Search over biaxial strain in the (0001) plane for a chosen minimum direct gap of ZnSiO3 (R32)

We want the biaxial strain in the (0001) plane at which ZnSiO3 (R32) has a minimum direct gap of 4.51 eV, to within 0.01 eV. To find it we run r2SCAN in VASP at several settings. Only -1.5, -1, -0.5 and 0 % are available as settings for a run.

Starting point: -0.5 %, which gives 4.45 eV. That is too low, and a single run does not tell us which way to go, so we make a second run at -1.5 %. It gives 4.55 eV. Fitting a straight line to the last two runs gives an estimate of about -1.10 %. We take -1 %, as close as we can get, and obtain 4.50 eV. This is close enough to the target of 4.51 eV, and the search stops after three runs.

For reference, here are all the runs from this entry, in the order they were done.

```
strain (%),minimum direct gap (eV)
-0.5,4.45
-1.5,4.55
-1,4.50
```